**Matching a required density within crystals of space group I-4m2 that contain arsenic**

Among 12 crystals of space group I-4m2 that contain arsenic, a density of 4.791 g/cm³, within 0.050 g/cm³, is sought. Each candidate is calculated in turn with PBE in VASP. For all candidates the mean atomic mass is known and listed below.

```
candidate    mean atomic mass (u)
SnAs2Te2S2                  83.98
RbCd2AsS                    83.45
AlGa2AsN2                   44.89
BaCuIrAs2                  108.59
Al5As4P                     46.56
GaIn2As3                    87.35
In3SbAs2                   102.68
Ga3As2N                     62.17
Ga5SbAs2P2                  68.22
AlGa2As2P                   57.87
AlGa4As5                    68.05
YAl2Ga4AsN8                 38.05
```

The choice is guided by earlier results for crystals of space group I-4m2 that contain arsenic: a higher mean atomic mass usually comes with a higher density.

First candidate: SnAs2Te2S2. Its density comes out as 5.400 g/cm³. Too high. Next is a crystal with a lower mean atomic mass: Ga5SbAs2P2, at 68.22 u. It gives 4.778 g/cm³. This is within the tolerance, and the search stops at this crystal after two runs.